The band gap of SiC (R3m) is to be brought to 1.766 eV, within 0.010 eV. The required shear strain between [11-20] and [1-100] is found by runs with PBEsol, done in VASP. Runs are possible only at 0, +0.75, +1.5 and +2.25 %.

At 0 %, a first value of 1.836 eV is obtained.

Too high a value was returned by the first run. That run had been made at an extreme setting. For this reason the remaining candidates all lie on one side, and +1.5 % is taken next. The result is 1.700 eV.

The target is placed at about +0.77 % by a straight line through the last two runs. The run at +0.75 %, the nearest setting, gives 1.769 eV.

The target of 1.766 eV is therefore reached within the tolerance. The search stops here.

A summary of every run is given in the following table, in the order of calculation.

```json
[
  {"strain (%)": 0, "band gap (eV)": 1.836},
  {"strain (%)": 1.5, "band gap (eV)": 1.700},
  {"strain (%)": 0.75, "band gap (eV)": 1.769}
]
```